Finding a crystal with a target maximum zone-centre phonon frequency without LO shift among crystals of space group Imm2

Goal: find, among 14 crystals of space group Imm2, one with a maximum zone-centre phonon frequency without LO shift of 149.4 cm⁻¹ (±10.0 cm⁻¹). Each candidate is calculated in turn with PBEsol in VASP 6.6.1. Earlier calculations give the bulk modulus of each candidate:

<table>
<tr><th>candidate</th><th>bulk modulus (GPa)</th></tr>
<tr><td>MgZn2Cd2Te5</td><td>43</td></tr>
<tr><td>In3As2P</td><td>59</td></tr>
<tr><td>Al2InSbP2</td><td>68</td></tr>
<tr><td>In2BSbAs2</td><td>64</td></tr>
<tr><td>AlGa4As4P</td><td>73</td></tr>
<tr><td>Ga3As2P</td><td>74</td></tr>
<tr><td>Ga2InSbN2</td><td>93</td></tr>
<tr><td>Al3Sb2P</td><td>62</td></tr>
<tr><td>CdHg4Te5</td><td>42</td></tr>
<tr><td>GaB2P3</td><td>133</td></tr>
<tr><td>CdHg2S3</td><td>61</td></tr>
<tr><td>Al2Ga2InP5</td><td>82</td></tr>
<tr><td>Al3As2P</td><td>77</td></tr>
<tr><td>Si9Ge</td><td>91</td></tr>
</table>

For crystals of space group Imm2, previous calculations show bulk modulus and maximum zone-centre phonon frequency without LO shift mostly rising together: a higher bulk modulus, a higher maximum zone-centre phonon frequency without LO shift. The choice follows from that.

First candidate Al2Ga2InP5, result 446.2 cm⁻¹.

Too high. A lower bulk modulus should help, so CdHg4Te5 (42 GPa) comes next and yields 147.4 cm⁻¹.

This crystal fits, so the search stops.